Screening crystals of three elements by heat capacity at 300 K

Goal: a heat capacity at 300 K of 23.48 J/(K·mol of atoms), within 0.30 J/(K·mol of atoms), among 10 crystals of three elements. Candidates are calculated singly with PET-OMAD-S in UPET.

Table: volume per atom for each candidate, taken from earlier calculations.

```
candidate              volume per atom (Å³)
K4SeS (P4/mmm)                         34.8
MgZnTe2 (P3m1)                         30.6
HfTa3C4 (P4/mmm)                       11.2
MgPdSb (half-Heusler)                  20.5
RbLiSe (P4/nmm)                        25.8
ZrInN2 (P4/mmm)                        12.4
InBO3 (R-3c)                           10.5
AlB3As4 (P-43m)                        15.9
TiRhSb (half-Heusler)                  18.6
CdSnSe2 (R-3m)                         24.3
```

Earlier results hold a useful trend for crystals of three elements. Their heat capacities at 300 K mostly rise with their volumes per atom, so a larger volume per atom points to a higher heat capacity at 300 K, and this guides the choice.

For the first candidate, MgPdSb, the result is 24.26 J/(K·mol of atoms). The result is too high. With a smaller volume per atom of 18.6 Å³, TiRhSb is next and gives 23.64 J/(K·mol of atoms). Its value matches the target of 23.48 J/(K·mol of atoms) within the tolerance, so this is the crystal we were looking for.